The question is which biaxial strain in the (001) plane gives Ag3Pt (Cu3Au type) a density of 13.427 g/cm³, with a tolerance of 0.010 g/cm³. Runs with EAM in LAMMPS 22 Jul 2025 settle it. Our calculations admit no settings other than 0, +0.75, +1.5 and +2.25 %.

The first run, at +0.75 %, gives 13.456 g/cm³.
So far the value is too high. Given that stretching a crystal usually lowers its density, the search turns to +1.5 %, where the calculation yields 13.394 g/cm³.
The target 13.427 g/cm³ falls between the results for +0.75 % and +1.5 %, which neighbour each other among the settings. Since neither result lies within the tolerance, the search ends with +0.75 % as the closest setting, at 13.456 g/cm³. A straight line between the two results reaches the target near +1.10 %.